# A crystal with a target surface energy among films with (11-20) faces

The question is which of 14 films with (11-20) faces has a surface energy within 0.100 J/m² of 3.038 J/m². Calculations with PBEsol in VASP are made for one candidate after another.

Earlier calculations give the mean nearest-neighbour distance of every candidate. These values are collected in the table below.

\begin{tabular}{lrrr}
\hline
candidate & crystal structure & film & mean nearest-neighbour distance (Å) \\
\hline
Cd2PI(11-20) & P3m1 & 8.7 Å & 2.564 \\
TaNbN(11-20) & P3m1 & 7.8 Å & 2.084 \\
CdZnS2(11-20) & P3m1 & 7.9 Å & 2.329 \\
FeSe(11-20) & NiAs type & 7.4 Å & 2.343 \\
YInTeSe(11-20) & R3m & 8.4 Å & 2.862 \\
Al2Ga3Sb2As3(11-20) & R3m & 6.2 Å & 2.492 \\
Mg3ZnO4(11-20) & R-3m & 4.5 Å & 2.036 \\
LaCuO2(11-20) & R-3m & 9.5 Å & 1.921 \\
Si2GeSnC2(11-20) & P3m1 & 5.2 Å & 1.969 \\
HfWN2(11-20) & P-6m2 & 8.8 Å & 2.112 \\
MnCrTe2(11-20) & P-3m1 & 6.1 Å & 2.662 \\
LiAg2BrCl2(11-20) & P3m1 & 5.8 Å & 2.457 \\
SiC(11-20) & NiAs type & 7.1 Å & 1.920 \\
ZrTiN2(11-20) & P-6m2 & 4.6 Å & 2.010 \\
\hline
\end{tabular}

The choice of candidates rests on earlier results for films with (11-20) faces. In these, the surface energy is mostly lower where the mean nearest-neighbour distance is larger.

The search starts with Cd2PI(11-20), which gives 0.247 J/m². Being below the target, this calls for a candidate with a smaller mean nearest-neighbour distance. SiC(11-20), at 1.920 Å, gives 3.095 J/m². The target was 3.038 J/m², and this result lies within the tolerance. This crystal is therefore the one that was sought.